This search covers 11 crystals that contain europium. The target maximum atomic spin moment is 6.71 μB, with a tolerance of 0.01 μB. One candidate at a time is calculated with PBE+U, using VASP. We already have the volume per atom of each candidate from earlier calculations. The values are as follows.

| candidate | structure | volume per atom (Å³) |
|---|---|---|
| EuReC2 | Cmcm | 16.0 |
| Eu3Co11C4 | P6/mmm | 12.0 |
| Eu13Mn4Hg7 | R3m | 32.9 |
| Eu3Pt7C2 | R-3m | 17.4 |
| EuPdSn | Pnma | 24.7 |
| EuNi8Ge3 | C2/c | 13.3 |
| EuIn4Au | Cmcm | 26.2 |
| SrEu2Ti3O9 | P6_3/mmc | 12.7 |
| EuMn4P12 | Im-3 | 14.9 |
| EuAu2B2 | Fddd | 17.0 |
| Eu2Zn5In | Cmcm | 22.7 |

Among crystals that contain europium, a larger volume per atom mostly goes with a larger maximum atomic spin moment. Earlier results show this. We use it to choose the next candidate.

Eu2Zn5In is the first candidate. It gives a maximum atomic spin moment of 6.76 μB. The result is too high. The search moves to a smaller volume per atom. The next candidate is EuReC2, at 16.0 Å³. It yields 6.67 μB. A linear estimate from the last two results points to a volume per atom of about 19.0 Å³. The closest remaining candidate is Eu3Pt7C2, with 17.4 Å³. Its result is 6.74 μB. Drawing a straight line through the two latest results gives a volume per atom of about 16.8 Å³. The nearest candidate left is EuAu2B2, with a volume per atom of 17.0 Å³. Its result is 6.71 μB. The result lies within the tolerance. So this is the crystal sought.